The question is which of 8 crystals of space group P2_1 has a formation energy of −0.7779 eV/atom, within 0.0400 eV/atom. The formation energy is calculated with LDA in GPAW, one candidate at a time. The following table lists the candidates with their previously known mean atomic masses.

\begin{tabular}{lr}
\hline
candidate & mean atomic mass (u) \\
\hline
Cr2AlBi & 85.0 \\
Mg2SiGeN4 & 25.7 \\
Sn2PN3 & 51.7 \\
Pt2SiGe & 122.7 \\
Pd2SiGe & 78.4 \\
Ni2SiGe & 54.5 \\
Zn2SiGeN4 & 35.9 \\
Co2SiGe & 54.6 \\
\hline
\end{tabular}

For crystals of space group P2_1, earlier calculations indicate that the formation energy is mostly higher where the mean atomic mass is higher. The search made use of this.

Starting with Cr2AlBi, the calculation gives a formation energy of 0.4972 eV/atom. The value being too high, the search turns to Mg2SiGeN4, which has a lower mean atomic mass (25.7 u). Its calculated value is −1.1624 eV/atom. Drawing a straight line through the last two points suggests a mean atomic mass of roughly 39.4 u, and Zn2SiGeN4, at 35.9 u, is the closest candidate left. Its value is −0.7822 eV/atom. Its result meets the target of −0.7779 eV/atom within the tolerance, which identifies it as the crystal sought.